**Adjustment of pressure to reach a set electron mean free path at 300 K for ScSb (rock salt)**

The aim was to find the pressure at which the electron mean free path at 300 K of ScSb (rock salt) reached 27.2 nm, within 0.1 nm. This was determined by calculations with PBEsol in the unnamed code. Only the settings 0, 1.5, 3 and 6 GPa were open to calculation.

The search began at 0 GPa, where the calculation gave 25.6 nm. The value from the first run was too low, and that run had already used a setting at the limit of the range. This left settings on one side only. The run with 1.5 GPa gave 26.2 nm. From the last two runs, a linear estimate placed the target at roughly 4.0 GPa. The nearest setting available was 3 GPa, which gave 26.6 nm. A straight line through the last two runs reached the target at about 5.2 GPa. The nearest available setting, 6 GPa, gave 27.2 nm. With this value inside the tolerance, the search was complete after four runs.